# Adjusting the biaxial strain in the (100) plane to reach a required volume per atom of BaSrTi2O6 (Pm)

A volume per atom of 13.003 Å³, within 0.010 Å³, is targeted for BaSrTi2O6 (Pm) by varying the biaxial strain in the (100) plane. All runs were made in MACE with MACE-MPA-0. Runs can only be performed at the following settings: 0, +0.8, +1.6 and +2.4 %.

At 0 %, a value of 12.888 Å³ is obtained. The value so far is too low. Since stretching a crystal usually gives it more volume, the next run uses +0.8 %, which gives 12.958 Å³. A straight line through the last two runs reaches the target at about +1.31 %. The nearest available setting is +1.6 %, which gives 13.000 Å³. With this, the tolerance is satisfied and the search was stopped.